Task: find the share of Sr replaced by Li at which the density of states near the Fermi level of Sr (bcc) reaches 0.493 states/eV per atom, within 0.030 states/eV per atom. Calculations with PBE in SIESTA 5.4.2 answer this. Structural relaxation was done separately, with PBEsol, before these runs. Only the following settings are available for runs: 0, 25, 50, 75 and 100 %.

The search begins at 0 %, with a result of 1.062 states/eV per atom. The first run already used a setting at the end of the range, and its value came out too high. That leaves only the settings on one side of it, so the next run uses 25 %. It gives 0.970 states/eV per atom. The step moved toward the target but fell short, so 75 % is next: 0.753 states/eV per atom. The trend is correct but the target is not reached. At 100 %: 0.486 states/eV per atom. This meets the target: 100 % gives 0.486 states/eV per atom, after four runs. An interpolation between runs puts the exact value of 0.493 states/eV per atom near 99.3 %.

The following table summarizes each run in the sequence in which it was carried out.

```json
[
  {"share replaced (%)": 0, "DOS within 0.4 eV of the Fermi level (states/eV per atom)": 1.062},
  {"share replaced (%)": 25, "DOS within 0.4 eV of the Fermi level (states/eV per atom)": 0.970},
  {"share replaced (%)": 75, "DOS within 0.4 eV of the Fermi level (states/eV per atom)": 0.753},
  {"share replaced (%)": 100, "DOS within 0.4 eV of the Fermi level (states/eV per atom)": 0.486}
]
```